The question was at which pressure the lattice parameter c of Zn3SnTe4 (P4/mmm) reaches 11.546 Å, within 0.010 Å. I answered it with r2SCAN calculations in VASP. The setup allows runs at 0, 1, 2 and 4 GPa, but not at any other setting.

Starting at 1 GPa, the calculation gave 11.609 Å.

With the current value too high, and given that pressure usually shortens the lattice parameters, the sensible next step was 2 GPa. It produced 11.549 Å. Since that falls inside the tolerance, no further runs were needed. In total it took two runs.